Among 11 crystals of space group P2/m, I searched for one whose minimum direct gap equals 1.867 eV to within 0.060 eV, using PBE0@PBE calculations in GPAW, one candidate at a time. I took the geometries from a prior relaxation with PBE+D3(BJ).

The following table lists the mean atomic mass of each candidate, which was known before the search.

```json
[
  {"candidate": "TaSbBr8", "mean atomic mass (u)": 94.2},
  {"candidate": "ZrHfSe2S2", "mean atomic mass (u)": 82.0},
  {"candidate": "AgSbH4O4", "mean atomic mass (u)": 29.8},
  {"candidate": "Ga4TeSe2S", "mean atomic mass (u)": 74.6},
  {"candidate": "AgBiH4O4", "mean atomic mass (u)": 38.5},
  {"candidate": "SnSeS", "mean atomic mass (u)": 76.6},
  {"candidate": "YAgH4O4", "mean atomic mass (u)": 26.5},
  {"candidate": "SiSnS4", "mean atomic mass (u)": 45.8},
  {"candidate": "W2Se3S", "mean atomic mass (u)": 106.1},
  {"candidate": "Al4Se3S3", "mean atomic mass (u)": 44.1},
  {"candidate": "AgSbBr4", "mean atomic mass (u)": 91.5}
]
```

Earlier results for crystals of space group P2/m show that those with a higher mean atomic mass mostly have a smaller minimum direct gap. I used this to guide the choice of the next candidate.

The first candidate is SiSnS4, whose minimum direct gap comes out as 2.545 eV. Because this is too high, I picked Ga4TeSe2S next, with a higher mean atomic mass (74.6 u). The calculation yields 2.149 eV. Drawing a straight line through the two most recent results gives a mean atomic mass of roughly 95.1 u. I therefore calculated TaSbBr8 (94.2 u), the nearest candidate left, and obtained 1.886 eV. This crystal is therefore the one I was looking for.